The target was a transverse speed of sound of 1.505 km/s, within 0.020 km/s, among 12 crystals that contain mercury. Each candidate was calculated separately with r2SCAN in GPAW 26.7.0. Values of the mean nearest-neighbour distance, taken from earlier calculations, were available for all candidates and are listed below.

| candidate | structure | mean nearest-neighbour distance (Å) |
|---|---|---|
| BaHg | CsCl type | 3.6215 |
| Cd2HgTe2Se | I-4m2 | 2.7563 |
| ZnHgSeS | Pmm2 | 2.4380 |
| HgS | wurtzite | 2.5745 |
| Cd3HgSeS3 | P3m1 | 2.5656 |
| ZnCdHgS3 | P3m1 | 2.4373 |
| Zn2Hg2SeS3 | P3m1 | 2.4188 |
| Cd2Hg2SeS3 | Pmm2 | 2.5656 |
| ZnHgSe2 | P6_3mc | 2.5098 |
| ZnHgTeSe | Pmm2 | 2.5825 |
| HgTe | zinc blende | 2.8470 |
| HgTe | P3_221 | 2.7250 |

In earlier results for crystals that contain mercury, those with a larger mean nearest-neighbour distance had mostly shown a lower transverse speed of sound. The candidates were selected on this basis.

The search started with ZnHgTeSe, for which the result was 1.655 km/s. A result that high called for a larger mean nearest-neighbour distance. The next candidate, Cd2HgTe2Se, with a mean nearest-neighbour distance of 2.7563 Å, gave 1.504 km/s. This crystal met the tolerance, and the search stopped after two runs.